# Finding the pressure that gives Pt2Ge (P6_3/mmc) a set lattice parameter a

At which pressure does the lattice parameter a of Pt2Ge (P6_3/mmc) come to 4.2283 Å? We accept results within 0.0003 Å. The calculations use PET-OMat-S in UPET. The runs are limited to 0, 1.5, 3, 4.5 and 6 GPa.

We start at 0 GPa. The result is 4.2360 Å. The result was too high, so the setting had to change. From physics, pressure usually shortens the lattice parameters. This points to 3 GPa, which gave 4.2305 Å. From the last two runs, a straight line puts the target near 4.2 GPa. We use 4.5 GPa, which is nearest. This gives 4.2283 Å. This is within the tolerance, and the search is finished.

Table of all runs, in the order they were carried out:

| pressure (GPa) | a (Å) |
|---|---|
| 0 | 4.2360 |
| 3 | 4.2305 |
| 4.5 | 4.2283 |